### Screening crystals that contain scandium by effective hole mass

Among 8 crystals that contain scandium, we want one whose effective hole mass is 0.483 mₑ, within 0.020 mₑ. The effective hole mass comes from revPBE calculations in FLEUR, one crystal at a time. Before these calculations, the structures were relaxed with a different method, PBEsol. The table below shows the minimum direct gap for each candidate. These values come from earlier calculations.

```
candidate     structure  minimum direct gap (eV)
Sc3In2N5           C2/m                    1.695
CaScBiTe2Se2       P2/m                    0.894
ScInN2              R3m                    1.456
ScAl2InO6         P-3m1                    3.262
Sc3Al2N5           C2/m                    1.554
CaLuScTe2Se2       P2/m                    0.563
Sc3InN4            C2/m                    1.476
Sc3GaN4            C2/m                    1.349
```

Earlier results for crystals that contain scandium show a pattern. Those with a larger minimum direct gap mostly have a larger effective hole mass. This guides our choice.

1. For CaScBiTe2Se2, the first candidate, the effective hole mass is 0.399 mₑ.
2. The result is too low, so we go to a larger minimum direct gap. The next candidate is Sc3GaN4 (minimum direct gap 1.349 eV). We get 0.474 mₑ.

So this crystal is the one we wanted. We stop.